**Tuning the volume per atom of Mg2CdPI2Cl (P4/mmm) by strain along [001] under uniaxial stress**

To determine the strain along [001] under uniaxial stress that gives Mg2CdPI2Cl (P4/mmm) a volume per atom of 26.79 Å³ (within 0.03 Å³), I performed calculations with PBE in GPAW 26.7.0. The available data are limited to the settings -2, -1, 0, +1 and +2 %.

At 0 %, the starting point, the result is 26.97 Å³.
It is known that stretching a crystal usually gives it more volume. With the current value too high, this points me towards -2 %, where the result is 26.65 Å³.
From the last two runs, a linear estimate puts the target at roughly -1.1 %. At -1 %, the nearest available setting, the result is 26.81 Å³.
That is close enough to 26.79 Å³, and the search is complete.